The question is which share of F replaced by O gives AgBF5 (P4/n) a lattice parameter c of 3.997 Å, to within 0.006 Å. I answered it with HSE06 calculations in the unnamed code. Runs are only available at 0, 2.5, 5 and 10 %.

Starting at 10 %: 3.927 Å.
The value from the first run, at the edge of the available settings, is too low. That leaves one direction only, and 5 % gives 3.995 Å.
3.995 Å at 5 % is close enough to 3.997 Å. That took two runs.